Screening lead-doped crystals by change in volume per atom

Here the task is to find, among 10 lead-doped crystals, a crystal whose change in volume per atom is 3.0 %, with a tolerance of 0.1 %. Each candidate is calculated separately with PBE, running VASP 6.6.1.

From earlier calculations I already know the distance to the site's neighbours of each candidate:

```
candidate    crystal structure                      defect  mean distance to neighbours (Å)
In2SbP                     R3m  Pb-doped, cell of 28 atoms                             2.89
AlBi3O6                     R3  Pb-doped, cell of 30 atoms                             2.66
InTlTe2                 I4/mcm  Pb-doped, cell of 32 atoms                             3.61
SiSnC2                     R3m  Pb-doped, cell of 28 atoms                             2.31
ZnAl2O4                 spinel  Pb-doped, cell of 28 atoms                             2.27
MoSiGe                    I4mm  Pb-doped, cell of 27 atoms                             2.79
Ta2Ag2Te3S3               Amm2  Pb-doped, cell of 30 atoms                             2.82
GaInN2                    P3m1  Pb-doped, cell of 36 atoms                             2.29
KAlTeSe                   Fmmm  Pb-doped, cell of 32 atoms                             2.93
K2NaInP2                  C2/c  Pb-doped, cell of 24 atoms                             2.80
```

Earlier results for lead-doped crystals show that those with a larger distance to the site's neighbours mostly have a smaller change in volume per atom. I use this to guide my choice. Starting with Pb-doped In2SbP, I get 1.6 %. The result is too low. The next candidate should have a smaller distance to the site's neighbours, so I take Pb-doped AlBi3O6, with 2.66 Å, and obtain 0.2 %. This goes against the rule of thumb: Pb-doped AlBi3O6 takes me further from the target. So the distance to the site's neighbours is not the whole story, and I keep going. Since the value lies below the target, I choose a crystal with a smaller distance to the site's neighbours. This is Pb-doped GaInN2 (2.29 Å), which gives 2.9 %. This is near enough to 3.0 %, and I take this crystal as the one sought.